Using PBEsol in VASP 6.6.1, I vary the share of Sn replaced by C until the lattice parameter a of Si2Sn (I4_1/amd) is 5.75 Å to within 0.06 Å. The settings open to me are 0, 25, 50, 75 and 100 %, and nothing else.

Run 1 at 100 %: 4.57 Å.

My starting point was already at the end of the range, and the result there was too low. That leaves only one direction to go, so the next run was 75 %, which gave 4.98 Å.

Drawing a straight line through the last two points puts the target near 28 %. At 25 %, the nearest available, the result is 5.54 Å.

The last two runs, joined by a straight line, point to about 6 %. The closest I can take is 0 %, which gives 5.78 Å.

That meets the target: 0 % gives 5.78 Å, after four runs in total.